The task is to find, among 11 crystals that contain oxygen, one with a minimum direct gap of 6.4 eV within 0.1 eV. Each candidate is calculated in turn with HSE06 in VASP. The crystal structures were relaxed beforehand with another method, PBEsol. The mean atomic mass of each candidate is already known:

```
candidate            mean atomic mass (u)
HfTiPb2O6 (Pmm2)                     73.7
MgO (rock salt)                      20.2
ScBO3 (R-3c)                         20.8
Ba2TiSnO6 (Fm-3m)                    53.7
ZrHfTiSiO8 (I-4)                     39.5
Ti2SiPb3O9 (P4/mmm)                  59.3
KCu3O2 (R-3m)                        43.6
Al3InO6 (R3)                         29.2
Zn3P2O8 (P2_1/c)                     29.7
Sr2HfPbO6 (P4/mmm)                   65.7
SrTi2PbO6 (Pmm2)                     48.7
```

For crystals that contain oxygen, earlier results suggest that a higher mean atomic mass mostly comes with a smaller minimum direct gap. The candidates are picked with this in mind. Starting with ZrHfTiSiO8, the result is 5.1 eV. The result lies below the target, so ScBO3, whose mean atomic mass is lower at 20.8 u, is tried. It gives 6.4 eV. Result: ScBO3 has the sought value, 6.4 eV, found after two runs.